### Finding the strain along [100] under uniaxial stress that gives GaInSb2 (P-4m2) a desired mean nearest-neighbour distance

The question here is at which strain along [100] under uniaxial stress the mean nearest-neighbour distance of GaInSb2 (P-4m2) reaches 2.7562 Å, within 0.0007 Å. Calculations with PET-OMat-S in UPET 0.3.1 are used to answer it. Calculations are available only at the following settings: -1.6, -0.8, 0, +0.8 and +1.6 %.

The first run, at 0 %, gives 2.7542 Å. The value so far is too low. Since stretching a crystal usually moves its atoms apart, the next setting to try is +0.8 %, which gives 2.7565 Å. The result lies within the tolerance of the target value, so no further runs are needed.